# Determination of the share of Mo replaced by Ta that gives Mo (bcc) the required mean nearest-neighbour distance

The question addressed here is which share of Mo replaced by Ta gives Mo (bcc) a mean nearest-neighbour distance of 2.7084 Å, with a tolerance of 0.0070 Å. The answer is obtained from PET-OMAD-S calculations in UPET. The set of admissible settings is restricted to 0, 25, 50, 75 and 100 %.

An initial calculation at 75 % yields 2.8020 Å. This is too high. Since a single run does not show in which direction to move, a second run is made at 25 %, giving 2.7381 Å. The straight line through the two latest results crosses the target at about 2 %. Accordingly, the next run is made at 0 %, the closest available setting. It gives 2.7107 Å. The deviation from 2.7084 Å is within the tolerance. The search is therefore complete after three runs.

All runs discussed in this section are collected in the following table, ordered as they were made.

| share replaced (%) | mean nearest-neighbour distance (Å) |
|---|---|
| 75 | 2.8020 |
| 25 | 2.7381 |
| 0 | 2.7107 |